Which of 10 crystals of three elements has an effective hole mass of 0.320 mₑ, within 0.020 mₑ? I calculate the effective hole mass with PBEsol in VASP, one candidate at a time.

Earlier calculations provide the band gap for each candidate, as follows.

| candidate | structure | band gap (eV) |
|---|---|---|
| Sc5InN6 | Cm | 1.04 |
| Cd7Se2S5 | R3m | 0.54 |
| Cd2SeS | Pm | 0.67 |
| Mg2ZrO4 | I-42d | 3.62 |
| Li8SeS3 | Pm-3m | 2.92 |
| B4P3N | Pmm2 | 0.50 |
| LaLuSe3 | C2/m | 0.59 |
| Al5In3As8 | P3m1 | 0.56 |
| In6AsP5 | Pm | 0.36 |
| HfRhP | half-Heusler | 1.01 |

Among crystals of three elements, those with a larger band gap have mostly shown a larger effective hole mass in earlier results. I relied on this when selecting candidates.

For Cd7Se2S5, the first candidate, I get 0.284 mₑ. The last result falls short, so I turn to LaLuSe3, whose band gap of 0.59 eV is larger. This gives 0.324 mₑ. With this result, the search is complete. This is the crystal I was after.